**Among germanium-doped crystals, one with the right maximum gap near the Fermi level**

The goal is a crystal with a maximum gap near the Fermi level of 0.88 eV, within 0.06 eV, from a pool of 11 germanium-doped crystals. Calculations with r2SCAN+D3(BJ), run in the unnamed plane-wave code, check the candidates one by one.

Earlier calculations give the distance to the site's neighbours of each candidate, as listed below.

```
candidate,crystal structure,defect,mean distance to neighbours (Å)
LaGaSe2O,Pca2_1,"Ge-doped, cell of 40 atoms",2.5105
ScSiSe3,–,"Ge-doped, sheet, cell of 40 atoms",2.3498
MgSe,rock salt,"Ge-doped, cell of 54 atoms",2.7566
HfS3,P2_1/m,"Ge-doped, cell of 32 atoms",2.7993
CdSiP2,I-42d,"Ge-doped, cell of 32 atoms",2.3175
ZnCu2SiSe4,Pmn2_1,"Ge-doped, cell of 32 atoms",2.3847
Al7GaP8,Pm,"Ge-doped, cell of 32 atoms",2.4290
Ga2AgAsSe2,I-4m2,"Ge-doped, cell of 30 atoms",2.5087
WSe2,P6_3/mmc,"Ge-doped, cell of 54 atoms",2.5616
Sb2S3,Pnma,"Ge-doped, cell of 40 atoms",2.2982
GaBiTeO6,P312,"Ge-doped, cell of 54 atoms",1.9009
```

The search is guided by earlier results for germanium-doped crystals, in which a larger distance to the site's neighbours usually came with a smaller maximum gap near the Fermi level.

First up is Ge-doped CdSiP2, which gives 1.57 eV. The result is too high. Aiming lower, we pick a candidate with a larger distance to the site's neighbours, namely Ge-doped WSe2 with 2.5616 Å, and obtain 0.35 eV. If the last two results are joined by a straight line, the target falls at a distance to the site's neighbours of roughly 2.4556 Å. Of the remaining crystals, Ge-doped Al7GaP8 (2.4290 Å) is nearest, and it yields 1.74 eV. A linear estimate from the last two results points to a distance to the site's neighbours near 2.5110 Å. The closest remaining candidate is Ge-doped LaGaSe2O, with 2.5105 Å, and its result is 0.92 eV. That is close enough to the target to end the search, after four runs, with this crystal.